RbMnF3 (cubic perovskite): finding the biaxial strain in the (001) plane that gives the wanted volume per atom

We want the biaxial strain in the (001) plane that brings the volume per atom of RbMnF3 (cubic perovskite) to 15.7 Å³, give or take 0.1 Å³. Calculations with PET-OMat-S+D3(BJ), run in UPET 0.3.1, are used to find it. We can run at -4.5, -3, -1.5 and 0 % and at no other settings.

We begin at −4.5 %, which gives 14.9 Å³. Current result too low. Physically, stretching a crystal usually gives it more volume. That points towards −3 %, which returns 15.1 Å³. That step helped but fell short, and the next run goes on to −1.5 %. Result: 15.4 Å³. The last two runs, joined by a straight line, point to roughly 0.0 %. Running at 0 %, the nearest available, gives 15.7 Å³. That is near enough to 15.7 Å³. Search finished after four runs.